To find which of 13 crystals of two elements reaches a minimum direct gap of 6.048 eV to within 0.200 eV, candidates were calculated in turn using DD-RSH-CAM as implemented in VASP. The atomic positions and cell shapes had been optimized beforehand with r2SCAN. For all candidates, the mean atomic mass is known beforehand, as shown below.

| candidate | mean atomic mass (u) |
|---|---|
| Ga2O3 (C2/m) | 37.5 |
| AlSb (zinc blende) | 74.4 |
| ZrO2 (P4_2/nmc) | 41.1 |
| InP (P4_2/mnm) | 72.9 |
| PbTe (rock salt) | 167.4 |
| BiO2 (C2/c) | 80.3 |
| InP (zinc blende) | 72.9 |
| TiO2 (Pnma) | 26.6 |
| Al2O3 (R3m) | 20.4 |
| AsO2 (C2/c) | 35.6 |
| Sc2O3 (C2/m) | 27.6 |
| MgTe (R3m) | 76.0 |
| MgTe (wurtzite) | 76.0 |

In earlier results for crystals of two elements, the minimum direct gap mostly falls as the mean atomic mass rises, and this relation guided which candidate came next. For MgTe (wurtzite), the first crystal calculated, the minimum direct gap is 3.649 eV. This is too low, so a crystal with a lower mean atomic mass is taken next: Ga2O3, with a mean atomic mass of 37.5 u. It gives 5.960 eV. Its result meets the target of 6.048 eV within the tolerance, which identifies it as the crystal sought.